### Which of the crystals of space group Cm had the shear modulus we wanted

We had 11 crystals of space group Cm and wanted one with a shear modulus of 46.6 GPa, give or take 1.0 GPa. Each candidate took its own PET-MAD-S 1.6 calculation in UPET, one after the other. Here is the volume per atom for each candidate, as known from earlier calculations.

```
candidate,volume per atom (Å³)
Si6GeSn,22.11
La3AgAu3Sn4,25.16
Zn6Te5Se,27.48
Cd2Cu4Si2Te3Se5,24.89
MgZn4Cd3Se3S5,23.20
Al2Ga5InP8,20.98
Al12SbAs8P3,22.80
MgCd5TeSe5,29.37
AlGa2Au3Te6,30.75
Al3GaIn2N6,12.14
AlIn2B3As6,19.44
```

Earlier results for crystals of space group Cm showed that those with a larger volume per atom mostly had a lower shear modulus. We used that to guide the choice.

1. We started with MgZn4Cd3Se3S5, which gave 21.6 GPa.
2. To bring the value up, the next pick had a smaller volume per atom. It was AlIn2B3As6, whose volume per atom was 19.44 Å³, and the result was 51.1 GPa.
3. We drew a straight line through the last two points, which hit the target at a volume per atom of about 20.01 Å³. The closest remaining candidate was Al2Ga5InP8 (20.98 Å³), and it came out at 46.2 GPa.

That matched 46.6 GPa, which made this the crystal we had been after.